The goal is to find, among 10 crystals of space group P-3m1, one with a mean nearest-neighbour distance of 2.8078 Å to within 0.0300 Å. We compute the mean nearest-neighbour distance candidate by candidate, using rev-vdW-DF2 in VASP.

Already known for each candidate is its mean atomic mass, shown below.

```
candidate    mean atomic mass (u)
Al2SeS2                      39.4
Hf2TiSe6                     97.6
Sc2GeSb2Se7                  79.9
Mg2Sb2O5                     41.3
Ti2Ge2Te5                    97.7
TiReS4                       60.4
InGe2BiTe5                  123.0
Tl2HgC2                     126.7
HC                            6.5
GaCI                         69.5
```

Earlier results for crystals of space group P-3m1 show that those with a higher mean atomic mass mostly have a larger mean nearest-neighbour distance, so we use that to choose. We start with InGe2BiTe5, whose mean nearest-neighbour distance comes out as 2.9515 Å. The result exceeds the target, and the search turns to a lower mean atomic mass. The choice is Ti2Ge2Te5, at 97.7 u, which yields 2.8207 Å. Here we have it: this crystal is the one we wanted.